Goal: a mean nearest-neighbour distance of 2.6226 Å for SiSn (wurtzite), within 0.0010 Å, by adjusting the biaxial strain in the (0001) plane. Calculations: r2SCAN, VASP 6.6.1. Runs are possible at 0, +1, +2 and +3 % and at no other settings.

The first run, at 0 %, gives 2.6003 Å. The result so far is too low. Since stretching a crystal usually moves its atoms apart, I moved to +1 %, which gives 2.6180 Å. I kept going the same way, to +3 %, and got 2.6265 Å. Drawing a straight line through the last two results puts the target near +2.1 %. So next is +2 %, giving 2.6232 Å. This meets the target of 2.6226 Å within the tolerance, and I stopped after four runs.